Task: find the pressure that brings the minimum direct gap of In2Cu2TeS3 (C2) to 1.28 eV (tolerance 0.01 eV). Method: HSE06, program: VASP 6.6.1. Only the following settings are available for calculation: 0, 1, 2, 3 and 4 GPa.

The search begins at 0 GPa, where the value is 1.18 eV.

The first run used a setting at one end of the range, and its value was too low. Only settings on one side remain, so the next run uses 1 GPa. It gives 1.22 eV.

Right direction, too short a step. The next run, at 2 GPa, gives 1.24 eV.

A line through the last two points meets the target at about 4.0 GPa. The run at 4 GPa, the nearest setting, yields 1.31 eV.

A straight line through the last two runs reaches the target at about 3.1 GPa. The nearest available setting is 3 GPa, which gives 1.28 eV.

The deviation from the target 1.28 eV is within the tolerance. The search ends here.